We require the biaxial strain in the (001) plane that brings the mean nearest-neighbour distance of Si5Sn2Pb (Cmm2) to 2.501 Å (tolerance 0.002 Å). Runs were made with VASP at the r2SCAN level. Runs are limited to -2, -1, 0, +1 and +2 %, and no intermediate settings are available.

A first calculation at 0 % yields 2.490 Å. It is known that stretching a crystal usually moves its atoms apart. As the present value is too low, the next run uses +2 %, which returns 2.511 Å. The last two runs, joined by a straight line, point to about +1.0 %. The run at +1 %, the nearest available, gives 2.500 Å. This is within tolerance of the target, so the search ends after three runs.